The aim is a strain normal to the plane of -2.04 % for BaSrHf2O6 (P4/mmm), within 0.20 %, by changing the biaxial strain in the (110) plane. Each setting was calculated with PET-OMAD-S, using UPET 0.3.1. One thing to be aware of is that the setting cannot be varied freely. Runs are possible at -3, -1.5, +1.5 and +3 % and at no other values.

A first run at +1.5 % gives -1.01 %.

The current result is too high, and a crystal that is stretched in a plane usually gets thinner across it. Putting those two together, the next setting to try was +3 %. It gave -1.98 %.

This result is within the tolerance, which ends the search.